This search looks for the share of In replaced by Al at which the maximum zone-centre vibration frequency of InAs (zinc blende) hits 364.28 cm⁻¹ to within 6.00 cm⁻¹, using PBEsol as implemented in VASP 6.6.1. Runs are possible only at 0, 25, 50, 75 and 100 %.

The first run, at 0 %, gives 209.31 cm⁻¹. With the first run at an end of the range and its value too low, there is just one side left to search. Next in line is 25 %, giving 325.98 cm⁻¹. Since the last step fell short, the next setting is 50 %, beyond it. It yields 345.06 cm⁻¹. From the last two runs, a straight line predicts the target at roughly 75 %. The nearest setting on offer is 75 %. It yields 360.16 cm⁻¹. That meets the target of 364.28 cm⁻¹ within the tolerance, so no further runs are needed.